## Screening crystals of space group Cm for a target band gap

The goal is a band gap of 2.785 eV, within 0.100 eV. We test 14 crystals of space group Cm one by one, using PBE in Quantum ESPRESSO 7.5. The mean atomic mass is known for every candidate. It is listed below.

```
candidate,mean atomic mass (u)
MgBeO2,16
Mg3HgS4,50
Hf2Si2SO7,46
Cd4B3SbO10,42
Ge2Sn2Te3Se,106
YAl4GaN6,29
Ga8As7P,70
AlGa7SbP7,53
Zr2TiPb3O9,66
ScAlGa2N4,33
Mg2Zn2CdCuO6,38
ZnPb4Te3S2,134
BaLaBi2Sb2,156
LaScTa2S8,67
```

Among crystals of space group Cm, those with a higher mean atomic mass mostly have a smaller band gap, according to earlier results. The search uses this trend.

We start with Cd4B3SbO10. It gives 1.760 eV.

Since the value is too low, we try MgBeO2. Its mean atomic mass of 16 u is lower. The result is 4.344 eV.

The last two results suggest, by a linear estimate, a mean atomic mass of about 32 u. ScAlGa2N4 is closest among those left, at 33 u. It yields 1.507 eV.

A straight line gives about 25 u for the mean atomic mass. Among the remaining crystals, YAl4GaN6 (29 u) is nearest. The result is 2.758 eV.

YAl4GaN6 meets the target of 2.785 eV with 2.758 eV. This took four runs.